Which biaxial strain in the (0001) plane brings the band gap of GaInS2 (P-6m2) to 0.631 eV, within 0.020 eV, can be answered with PBE+D3(BJ) calculations in GPAW 26.7.0, and that is what was done here. We can run the calculation at 0, +0.75, +1.5 and +2.25 % and at no other setting.

The first run, at 0 %, gives 1.035 eV. The first run used the setting at the very end of the range, and its result was too high, so the search continued with the settings on the only side left, beginning with +0.75 %. It gave 0.895 eV. A linear estimate from the last two results points to roughly +2.16 %. Running at +2.25 %, the nearest setting to that, gives 0.618 eV. The result is within the tolerance, which ends the search after three runs.